This search goes through 10 films that contain niobium one at a time, calculating the work function with PBE in VASP 6.6.1, until one reaches 4.247 eV within 0.060 eV. Values of mean nearest-neighbour distance already calculated for the candidates:

| candidate | crystal structure | film | mean nearest-neighbour distance (Å) |
|---|---|---|---|
| Ti4NbN5(100) | I4/m | 10.2 Å | 2.0370 |
| NbMnP(010) | Pnma | 3.6 Å | 2.4196 |
| TaNbAsP(010) | Imm2 | 5.1 Å | 2.5188 |
| Nb3W3S2O10(010) | – | 11 Å, S at the surface | 2.0264 |
| Zr2NbN3(010) | Immm | 9.1 Å | 2.2035 |
| HfNbN2(11-20) | P-6m2 | 6.1 Å | 2.0993 |
| Nb2ReMo(010) | – | 9 Å, Re at the surface | 2.7096 |
| TaNbSe3(010) | P2_1/m | 3.4 Å | 2.5255 |
| Nb2ReMo2(100) | – | 13 Å, Re at the surface | 2.6287 |
| Nb2Zn3Ag3(111) | – | 9 Å, Ag at the surface | 2.7209 |

Previous results suggest that, for films that contain niobium, the work function is mostly larger where the mean nearest-neighbour distance is larger. Candidates are picked with this in mind. A first run on Zr2NbN3(010) returns a work function of 2.475 eV. Since that is too low, Nb2Zn3Ag3(111) is run next for its larger mean nearest-neighbour distance (2.7209 Å). It gives 4.476 eV. Linear estimate from the last two results: a mean nearest-neighbour distance of about 2.6617 Å. The closest remaining candidate is Nb2ReMo2(100), at 2.6287 Å, which gives 4.473 eV. Too high. Moving to a smaller mean nearest-neighbour distance, we try TaNbSe3(010) (2.5255 Å), which gives 4.614 eV. The rule of thumb fails for TaNbSe3(010), whose result is further off than before. So more than mean nearest-neighbour distance is at work here. Carrying on. As the result is above the target, the next candidate should have a smaller mean nearest-neighbour distance. NbMnP(010), at 2.4196 Å, comes out at 4.269 eV. This is the crystal we were looking for, so the search stops here.